Task: set the share of In replaced by Al so that the band gap of Ga2In6Te3Se5 (Pm) is 0.209 eV, within 0.040 eV. Method: LDA. Program: SIESTA 5.4.2. Runs are possible only at 0, 16.7, 66.7, 83.3 and 100 %.

The search starts at 66.7 %. The result is 0.700 eV. The value is too high. One run does not show the direction. A second run at 0 % gives 0.000 eV.

A linear estimate from the last two runs gives about 20 %. The run is made at 16.7 %, the nearest setting. Result: 0.196 eV. The target 0.209 eV is met within the tolerance. The search ends here.